## Searching crystals that contain fluorine for a target density

Among 11 crystals that contain fluorine, we look for a density of 5.7 g/cm³ within 0.2 g/cm³, computing each candidate with PBE+D3(BJ) in CP2K 2026.2.

We start from the mean atomic mass, which is known for all candidates:

| candidate | structure | mean atomic mass (u) |
|---|---|---|
| PbBrF | P4/nmm | 102.03 |
| RbIF2 | R-3m | 62.59 |
| Tl4AsF | R-3m | 151.91 |
| Sn2NClF4 | Pmmm | 45.36 |
| CsF | rock salt | 75.95 |
| NaF | rock salt | 20.99 |
| Rb2ClF | P4/mmm | 56.35 |
| CsSb4F13 | I-4 | 48.16 |
| Ca2PF | P-3m1 | 32.53 |
| AgAuF4 | I4/mcm | 63.47 |
| SrClF | P4/nmm | 47.36 |

Among crystals that contain fluorine, a higher mean atomic mass mostly goes with a higher density, according to earlier results. We use this to pick the next candidate.

The first candidate is Rb2ClF, and its density comes out as 3.0 g/cm³. Too low. Next comes CsF, with a higher mean atomic mass of 75.95 u. We obtain 4.6 g/cm³. Drawing a straight line through the last two results, we expect the target at a mean atomic mass of about 89.43 u. The nearest candidate left is PbBrF (102.03 u), which yields 7.5 g/cm³. We end the search after three runs with no crystal found. Applied to the values obtained, the rule that guides the search requires a mean atomic mass between 75.95 u and 102.03 u. All untried candidates lie outside this window. The closest value is CsF's, 4.6 g/cm³.